The task is to find which of 10 crystals of space group I4mm has a band gap of 1.88 eV, within 0.10 eV. We calculate the band gap for one candidate at a time with r2SCAN in GPAW. All structures used here were first relaxed with PBE. We already know the mean atomic mass of all candidates. Here it is:

| candidate | mean atomic mass (u) |
|---|---|
| LaAl3Au | 83.4 |
| LaIrPb3 | 190.5 |
| YGaPbO4 | 61.4 |
| BaTi2PbO6 | 53.6 |
| CeCu2SiGe | 73.6 |
| SrTi2PbO6 | 48.7 |
| LaAl3Ni | 55.7 |
| CaTi2PbO6 | 43.9 |
| MgTi2PbO6 | 42.3 |
| CaFe2AsP | 51.5 |

The choice is guided by what earlier results show for crystals of space group I4mm: where the mean atomic mass is higher, the band gap is mostly smaller.

The first candidate is CaTi2PbO6, and its band gap comes out as 2.43 eV. The value is above the target, so we go to a higher mean atomic mass. YGaPbO4, with 61.4 u, gives 1.94 eV. That matches the target within the tolerance, and the search ends with this crystal.